### Screening crystals that contain arsenic for a chosen maximum zone-centre phonon frequency without LO shift

This section searches 11 crystals that contain arsenic for a maximum zone-centre phonon frequency without LO shift of 470.12 cm⁻¹, within 10.00 cm⁻¹. Each candidate is calculated in turn with PET-MAD-S 1.6 in UPET.

For each candidate, the bulk modulus is already known from previous calculations. The table collects these values.

```
candidate           bulk modulus (GPa)
NaAgAs (P6_3/mmc)                   55
Al5Sb2As3 (Imm2)                    60
TaAs (I4_1md)                      151
In5As4N (R3m)                       62
GaInAs2 (P-4m2)                     58
TaCu3As2I2 (Cmm2)                   28
Al2Ga3Sb3As2 (R3m)                  58
Al2AsP (P2_1/m)                     73
GaInAs2 (P3m1)                      58
Al4SbAsP2 (Cm)                      67
InBAsN (R3m)                       118
```

Within crystals that contain arsenic, the maximum zone-centre phonon frequency without LO shift is mostly higher where the bulk modulus is higher. This rule from earlier results directs the search.

The first run is for GaInAs2 (P-4m2). It gives 238.65 cm⁻¹. Too low a value calls for a higher bulk modulus. The next candidate is InBAsN, at 118 GPa. The result is 924.68 cm⁻¹. By a straight line through the last two points, the target lies near a bulk modulus of 78 GPa. Of the candidates left, Al2AsP is closest, with 73 GPa. It yields 470.01 cm⁻¹. The result matches the target of 470.12 cm⁻¹ within the tolerance. The search ends with this crystal.